**Picking one of the crystals that contain mercury by its bulk modulus**

Which of 9 crystals that contain mercury reaches a bulk modulus of 46.81 GPa, within 2.00 GPa? We compute candidates one by one using MACE-MPA-0 in MACE. Earlier calculations give the mean nearest-neighbour distance for each candidate, listed in the table below.

```json
[
  {"candidate": "HgO (P3_121)", "mean nearest-neighbour distance (Å)": 2.069},
  {"candidate": "MgHgSe2 (P3m1)", "mean nearest-neighbour distance (Å)": 2.639},
  {"candidate": "Al4NiHg (R-3m)", "mean nearest-neighbour distance (Å)": 2.452},
  {"candidate": "Mg2HgTe2Se (I-4m2)", "mean nearest-neighbour distance (Å)": 2.743},
  {"candidate": "Cd4HgTe5 (Imm2)", "mean nearest-neighbour distance (Å)": 2.877},
  {"candidate": "Cu2HgSnSeS3 (Cm)", "mean nearest-neighbour distance (Å)": 2.391},
  {"candidate": "MgHgC2O6 (R-3)", "mean nearest-neighbour distance (Å)": 1.490},
  {"candidate": "ZnCdHg2S4 (P-42m)", "mean nearest-neighbour distance (Å)": 2.458},
  {"candidate": "MgHg3S4 (Pm)", "mean nearest-neighbour distance (Å)": 2.539}
]
```

For crystals that contain mercury, earlier results link a larger mean nearest-neighbour distance to a lower bulk modulus in most cases. That guides which candidate comes next.

We start with Mg2HgTe2Se and get 36.39 GPa.

Too low. We pick MgHg3S4 with a smaller mean nearest-neighbour distance of 2.539 Å and obtain 49.22 GPa.

Linear estimate: a mean nearest-neighbour distance of about 2.577 Å. Nearest remaining candidate: MgHgSe2 (2.639 Å). Result: 42.40 GPa.

The search ends with no match after three runs. Judging by the results and the guiding rule, the wanted mean nearest-neighbour distance lies between 2.539 Å and 2.639 Å, but the untried candidates offer nothing there. The best result remains 49.22 GPa for MgHg3S4.